At which biaxial strain in the (0001) plane does GeSnTe2 (R-3m) have a volume per atom of 28.865 Å³, within 0.050 Å³? To find out, we run PBEsol calculations in GPAW at several settings. Calculations are available only at 0, +1.2, +2.4 and +3.6 %, so the answer has to be chosen from among these settings.

We begin at +1.2 % and obtain 28.541 Å³.

We know that stretching a crystal usually gives it more volume. With the value so far too low, this tells us to continue with +3.6 %, and that run yields 29.146 Å³.

Drawing a straight line through the last two results, we expect the target near +2.5 %. We therefore run at +2.4 %, the closest available setting, and obtain 28.894 Å³.

The result agrees with 28.865 Å³ to within the tolerance, and no further runs are needed.